For WMoO6 (P2_1/m), which biaxial strain in the (001) plane gives a strain normal to the plane of −1.8 % within 0.2 %? Calculations with rev-vdW-DF2 in VASP decide. Restriction: the setting is limited to -1.5, -0.75, +0.75 and +1.5 %.

Starting at −0.75 %: 1.3 %.

The value so far is too high. Since a crystal that is stretched in a plane usually gets thinner across it, the next setting is +0.75 %, on the side this indicates. It gives −1.1 %.

The last two runs, joined by a straight line, put the target near +1.19 %. Run at +1.5 %, the closest available: −2.2 %.

The available settings do not reach −1.8 % within the tolerance. The bracketing neighbours are +0.75 % and +1.5 %, and the closer of the two is +1.5 %, with −2.2 %. Joining the two results by a straight line, the target corresponds to about +1.23 %.

Summary of runs in the sequence carried out:

| strain (%) | normal strain (%) |
|---|---|
| −0.75 | 1.3 |
| 0.75 | −1.1 |
| 1.5 | −2.2 |